The aim here is to find the thickness of a film with (001) faces at which the band gap of SrS (rock salt) reaches 2.421 eV, within 0.006 eV. Calculations with PBE in FLEUR MaX-R8.1 provide the answer. The structures themselves were not optimized in this step but had already been relaxed with LDA. Because runs can only be performed at 8.9, 11.8, 14.8 and 17.7 Å, the question comes down to choosing among these settings.

Starting at 8.9 Å, the calculation returns 2.479 eV.

The search began at the edge of the range, where the result turned out too high. That narrowed the options to settings on one side only, and the following run, with 11.8 Å, gives 2.417 eV. This is within the tolerance of the target value, so no further runs are needed.